**Determination of the biaxial strain in the (001) plane at which Sc3P2 (P4/m) attains a target volume per atom**

The aim is to find the biaxial strain in the (001) plane at which the volume per atom of Sc3P2 (P4/m) equals 18.77 Å³ to within 0.01 Å³. Calculations were performed with SevenNet-l3i5 in SevenNet 0.13.0. Within this data set, the setting takes the values -1.5, -1, -0.5 and 0 % only.

A first run was made at −1 %. It gives 18.86 Å³.

It is known that stretching a crystal usually gives it more volume. As the value so far is too high, the next run used −1.5 % and yielded 18.77 Å³. With this result inside the tolerance, the search is complete. It required two runs.